# Locating the strain along [1-100] under uniaxial stress at which Mg3Zn5O8 (P3m1) reaches a set volume per atom

We search for the strain along [1-100] under uniaxial stress that brings the volume per atom of Mg3Zn5O8 (P3m1) to 12.439 Å³, allowing 0.005 Å³, using PBE in SIESTA. The setting can take the values 0, +1, +2 and +3 %, and runs at intermediate settings are not possible.

A first run at 0 % yields 12.348 Å³.

The value so far is too low. Since stretching a crystal usually gives it more volume, the next run moves to +1 %. It gives 12.382 Å³.

A linear estimate from the last two runs puts the target near +2.7 %. We run at +3 %, the closest available setting, and obtain 12.442 Å³.

With this, the target is met and the search is complete.